## Screening of crystals of space group R-3 for a set maximum zone-centre phonon frequency without LO shift

This search looks among 12 crystals of space group R-3 for a maximum zone-centre phonon frequency without LO shift of 397.5 cm⁻¹, within 20.0 cm⁻¹, calculating one candidate at a time with MACE-MPA-0+D3(BJ) in MACE. Each candidate's mean nearest-neighbour distance, known from earlier calculations, is given in the following table.

| candidate | mean nearest-neighbour distance (Å) |
|---|---|
| ScSiSe3 | 2.37 |
| GePTe3 | 2.61 |
| Sr2ScBiO6 | 2.18 |
| AlInO3 | 1.94 |
| NbCuO3 | 1.96 |
| Li2TaAsO6 | 1.89 |
| Ce2AlGaO6 | 2.01 |
| Ca2ScBiO6 | 2.15 |
| Li2TaVO6 | 1.92 |
| LaTaSn2O6 | 2.13 |
| Sc2AlGaO6 | 1.94 |
| Ba2ScBiO6 | 2.25 |

Earlier results for crystals of space group R-3 show that those with a larger mean nearest-neighbour distance mostly have a lower maximum zone-centre phonon frequency without LO shift, and this guides the choice.

The search begins with Li2TaVO6, which gives 857.6 cm⁻¹.

Too high. Next comes GePTe3, whose mean nearest-neighbour distance is larger at 2.61 Å, and it gives 262.0 cm⁻¹.

From a linear estimate through the last two results, the target lies near a mean nearest-neighbour distance of 2.45 Å. The closest remaining candidate is ScSiSe3, at 2.37 Å, giving 563.4 cm⁻¹.

Across three runs, the search did not find the wanted crystal. Going by the results and the guiding rule, its mean nearest-neighbour distance ought to be between 2.37 Å and 2.61 Å. None of the untried candidates is in that range. The closest result came from GePTe3, at 262.0 cm⁻¹.